**Lattice parameter a of Si5SnC6 (Cm) as a function of share of C replaced by B**

We search for the share of C replaced by B that brings the lattice parameter a of Si5SnC6 (Cm) to 11.8517 Å. The tolerance is 0.0080 Å. All runs use MACE-MPA-0 in MACE. The settings available for runs are 0, 5.56, 8.33 and 16.67 %, and no others.

The first run, at 16.67 %, gives 12.0057 Å.

The first run sat at the edge of the available settings. Its value came out too high. All remaining candidates lie on one side, and 5.56 % is next. It yields 11.8879 Å.

By a linear estimate, the target lies at about 2.1 %. The next run is at 0 %, the nearest available setting. It yields 11.8464 Å.

This is within the tolerance of the target, 11.8517 Å. The search ends here, after three runs.